Search for the share of Au replaced by Pd that gives CuAuSn2 (R3) a target lattice parameter a

At which share of Au replaced by Pd does CuAuSn2 (R3) have a lattice parameter a of 7.16 Å? A deviation of up to 0.01 Å is accepted. The search uses PET-MAD-S 1.6 calculations run in UPET 0.3.1. The set of accessible settings is limited to 0, 33.3, 66.7 and 100 %.

A first run at 33.3 % gives 7.33 Å. The value is too high. A single run cannot show the direction. So a second run is made at 66.7 %, giving 7.25 Å. Moving on in the same direction, the next run is at 100 %. The result is 7.16 Å. The target of 7.16 Å is met within the tolerance. The search stops here.